## Finding the share of Al replaced by Ga that gives Al4SbAs3 (Pmm2) a chosen volume per atom

This protocol describes a search for the share of Al replaced by Ga at which the volume per atom of Al4SbAs3 (Pmm2) equals 24.34 Å³ within 0.02 Å³. All runs use PBEsol in VASP 6.6.1. Each run must use one of the settings 0, 25, 50, 75 and 100 %. Other settings are not available.

Run 1 is made at 50 %. Result: 24.26 Å³. The value is below the target. A single run does not show the direction, so we try 25 % next and obtain 24.33 Å³. The target is reached within the tolerance after two runs, and the search is complete.